### Mean nearest-neighbour distance of CdSe (wurtzite) as a function of pressure

Which pressure gives CdSe (wurtzite) a mean nearest-neighbour distance of 2.6716 Å, within 0.0010 Å? Runs with PBE in CP2K 2026.2 settle it. The available settings are 0, 0.5, 1 and 1.5 GPa, and no others can be run.

Starting at 0 GPa gives 2.6905 Å.

So far the result is too high. Because pressure usually brings the atoms closer together, the search moves to 1 GPa, which gives 2.6721 Å. Close enough to the target. Search finished after two runs.